At which pressure does the mean nearest-neighbour distance of GeSb2Te4 (I-4m2) reach 2.9379 Å, within 0.0020 Å? LDA calculations in CP2K answer this. Calculations are available only at the following settings: 0, 0.5, 1, 1.5 and 2 GPa.

A first run is made at 2 GPa. It gives 2.9193 Å. Because pressure usually brings the atoms closer together and the value so far is too low, 1.5 GPa is the setting to try next. It gives 2.9288 Å. A linear estimate from the last two runs points to about 1.02 GPa. The closest setting available is 1 GPa, which gives 2.9387 Å. The target of 2.9379 Å is thus met within the tolerance, and the search stops here.